For Ca3SbN (Pm-3m), the strain along [001] under uniaxial stress is sought at which the phonon-limited hole mobility at 300 K along the stress comes to 415.8 cm²/(V s), with a tolerance of 10.0 cm²/(V s). Each run is a PBEsol calculation in Quantum ESPRESSO. Mobilities combine HSE06 bands (VASP) with GGA electron–phonon couplings (Quantum ESPRESSO). Calculations are available only at -1.6, -0.8, 0, +0.8 and +1.6 %.

At 0 %, the starting point, the value is 271.2 cm²/(V s). A value below the target after one run leaves the direction open, so the next run is placed at −0.8 %. The result is 341.3 cm²/(V s). A straight line through the last two runs reaches the target at about −1.65 %. The nearest available setting is −1.6 %, which gives 412.7 cm²/(V s). With this result inside the tolerance, the search is complete.

For reference, the runs described above are listed below in the sequence in which they were made.

| strain (%) | phonon-limited hole mobility at 300 K along the stress (cm²/(V s)) |
|---|---|
| 0 | 271.2 |
| −0.8 | 341.3 |
| −1.6 | 412.7 |